# Finding the share of S replaced by Se that gives CdS (zinc blende) a chosen maximum zone-centre vibration frequency

My aim was to find the share of S replaced by Se for which the maximum zone-centre vibration frequency of CdS (zinc blende) comes to 251.4 cm⁻¹ with an accuracy of 4.0 cm⁻¹. I did this with PET-OMat-S in UPET 0.3.1. Only 0, 25, 50, 75 and 100 % could be used as settings in my runs.

I began with a run at 0 %, which gave 273.6 cm⁻¹.
The starting setting was already at the limit of the range, and the value was too high, so only one direction was left to search. The run with 25 % gave 261.4 cm⁻¹.
Using the last two runs for a linear estimate, I expected the target at roughly 45 %. At 50 %, the closest setting I had, the result was 252.6 cm⁻¹.
The result is within the tolerance, which ended the search after three runs.

The runs I made, listed in the same order as I did them, are shown in this table.

```
share replaced (%),max. vibration at Γ (cm⁻¹)
0,273.6
25,261.4
50,252.6
```